## How the biaxial strain in the (110) plane changes the volume per atom of EuZn2Ge2 (P4/nmm)

Our task concerns EuZn2Ge2 (P4/nmm). We look for the biaxial strain in the (110) plane at which its volume per atom is 19.80 Å³, within 0.08 Å³. The calculations use PBEsol and run in VASP 6.6.1. Only the following settings can be chosen for a run: 0, +1.5, +3 and +4.5 %.

At 0 %, the first calculation yields 18.88 Å³. The current value is too low. Here the physics helps, since stretching a crystal usually gives it more volume. The next setting is therefore +1.5 %. It gives 19.26 Å³. A linear estimate from the last two runs points to about +3.6 %. We cannot use that exact value. The closest setting is +3 %, and it gives 19.64 Å³. The direction was correct, but the step was too small. So we try +4.5 %. The result is 20.04 Å³. No setting hits the target this time. The neighbours +3 % and +4.5 % give results on either side of 19.80 Å³. Neither is within the tolerance. The nearer one is +3 %, at 19.64 Å³. If we join the two results with a straight line, it reaches the target at about +3.6 %.